### Identifying a candidate with the required volume per atom among crystals that contain aluminium

Among 11 crystals that contain aluminium, one is sought whose volume per atom equals 21.993 Å³ to within 0.500 Å³. Calculations with SevenNet-0 in SevenNet are made for a single candidate at a time.

The table below lists the known mean atomic mass of each candidate.

| candidate | mean atomic mass (u) |
|---|---|
| AlGa3InP5 (Imm2) | 51 |
| AlIn2As3 (Cm) | 80 |
| Sc3AlN4 (R-3m) | 27 |
| ScAlGa2O6 (P4/mmm) | 31 |
| LaScAl2O6 (Imm2) | 33 |
| InAlN2 (Pmn2_1) | 42 |
| AlCuPd2 (Pmmm) | 76 |
| Lu4ScAl2GaO12 (R3) | 53 |
| CaAl2Si2 (P-3m1) | 30 |
| HfAl2PbO6 (R32) | 54 |
| AlIn (P4/mmm) | 71 |

Previous results show a tendency, within crystals that contain aluminium, for a higher mean atomic mass to go with a larger volume per atom. This informs the order in which candidates are examined. Starting with CaAl2Si2 gives a volume per atom of 21.343 Å³. The value falls short of the target, so the next candidate should have a higher mean atomic mass. LaScAl2O6, at 33 u, gives 10.507 Å³. Contrary to expectation, LaScAl2O6 takes the value further from the target, which shows that the mean atomic mass does not determine everything. The search goes on. Since the result is below the target, AlIn is chosen next for its higher mean atomic mass of 71 u. Its result is 22.321 Å³. This is the crystal that was sought, and the search ends here.